### Which of the crystals of space group R3 that contain oxygen has the wanted shear modulus

Problem: which of 9 crystals of space group R3 that contain oxygen has a shear modulus of 48.52 GPa, to within 1.00 GPa? We calculate the shear modulus with MACE-MPA-0 in MACE, one candidate at a time. Previous calculations have already given the formation energy of all candidates, summarised below.

```
candidate  formation energy (eV/atom)
AlCuSn2O6                     -1.7801
BaAl2SnO6                     -2.5355
KHgAs3O6                      -1.2653
ZnCuSn2O6                     -1.4549
MgCdSn2O6                     -1.9124
Y2ScGaO6                      -3.1775
MgZn4CdO6                     -1.6890
AlRuBi2O6                     -1.6080
Al3BiO6                       -2.5867
```

Previous results for crystals of space group R3 that contain oxygen indicate that the shear modulus is mostly lower when the formation energy is higher. That helps us choose among the candidates.

The first candidate is KHgAs3O6, and its shear modulus comes out as 4.27 GPa. With the value too low, the next choice is BaAl2SnO6, which has a lower formation energy of -2.5355 eV/atom and gives 65.35 GPa. That is too high, so the next candidate has a higher formation energy: MgCdSn2O6, with -1.9124 eV/atom. It gives 56.49 GPa. A linear estimate from the last two points suggests a formation energy near -1.3519 eV/atom. The closest remaining candidate is ZnCuSn2O6, at -1.4549 eV/atom, which gives 48.10 GPa. So this is the crystal we were looking for.